Dependence of the in-plane stress of Rb2TeO3 (C2/m) on biaxial strain in the (010) plane

Calculations with PBEsol in VASP 6.6.1 are used to find the biaxial strain in the (010) plane at which Rb2TeO3 (C2/m) has an in-plane stress of -0.34 GPa, within 0.07 GPa. Runs are possible only at the following settings: -2, -1, +1 and +2 %.

The search is started at -2 %, where -0.78 GPa is obtained. Because more stretching needs more tensile stress, and the value so far is too low, the search was moved to +1 %. A value of 0.35 GPa was found. The last two runs, joined by a straight line, point to about -0.8 %. The nearest setting that can be used is -1 %, where -0.38 GPa is found. This lies within the tolerance of the target, and the search is stopped here.

The runs described above are collected in the following table in chronological order.

| strain (%) | in-plane stress (GPa) |
|---|---|
| -2 | -0.78 |
| 1 | 0.35 |
| -1 | -0.38 |